We are looking for a crystal among 15 crystals of three elements whose effective hole mass is 1.5 mₑ, give or take 0.1 mₑ. Each candidate is calculated separately with SCAN in VASP 6.6.1. The crystal structures had been relaxed with r2SCAN before these calculations. We start from the band gap of each candidate, which earlier calculations provide. The table shows the values.

```
candidate	band gap (eV)
Cd2SeS (Cm)	1.176
HfSi5C6 (P3m1)	1.316
GaInS3 (R3c)	0.737
MgZn4O5 (I-4m2)	1.478
AlB5O (C2/m)	0.887
HfSi5N8 (Pm)	3.393
TaSN (C2/m)	1.283
Rb2SnAs2 (Ibam)	1.109
Si5SnN8 (Pm)	3.469
LaSc3S6 (Imm2)	1.393
Zn5HgTe6 (Cm)	1.011
ZrGeO4 (P2_1/c)	3.096
Ca2GeO4 (Pbam)	3.306
Nb2Pb4O9 (P-3m1)	2.586
CdGeO3 (R-3c)	1.661
```

Among crystals of three elements, a larger band gap mostly goes with a larger effective hole mass, according to earlier results. That helps us decide which candidate to try.

First we calculate Zn5HgTe6 and get 0.2 mₑ. Since the result is too low, the next candidate should have a larger band gap. We take Ca2GeO4 (3.306 eV) and get 1.9 mₑ. A linear estimate from the last two results points to a band gap of roughly 2.766 eV. The closest candidate left is Nb2Pb4O9, at 2.586 eV, which gives 1.5 mₑ. This is the crystal we were looking for, so the search stops here.